### A search over pressure for a chosen volume per atom of V3Mn3Sn2 (Pm)

Calculations with PBEsol in the unnamed plane-wave code were used to determine at which pressure the volume per atom of V3Mn3Sn2 (Pm) came to 13.99 Å³, within 0.03 Å³. The calculations were restricted to the settings 0, 2.5, 5 and 7.5 GPa, and no other values were accessible.

The search began at 2.5 GPa, which gave 13.77 Å³. The result up to this point had been too low. As pressure lowers the volume per atom, 0 GPa lay on the side that should correct this, and it gave 14.01 Å³. Since this fell within the tolerance, the search stopped after two runs. By interpolation between the runs, the value of exactly 13.99 Å³ would have been obtained at about 0.21 GPa.